Which share of Li replaced by K gives Li2O (antifluorite) a band gap of 2.254 eV, within 0.008 eV? Runs with r2SCAN in the unnamed code are carried out until this is settled. Each run must use one of the following settings: 0, 12.5, 62.5, 87.5 and 100 %.

At 87.5 %, the calculation yields 2.273 eV. This lies above the target. A second run at 12.5 % is needed to establish the direction, and it gives 4.644 eV. This is further from the target than before. A run on the opposite side, at 100 %, yields 2.252 eV. The result falls within the tolerance, and the search stops after three runs. If one interpolates between the runs, the value 2.254 eV itself corresponds to a setting of about 98.8 %.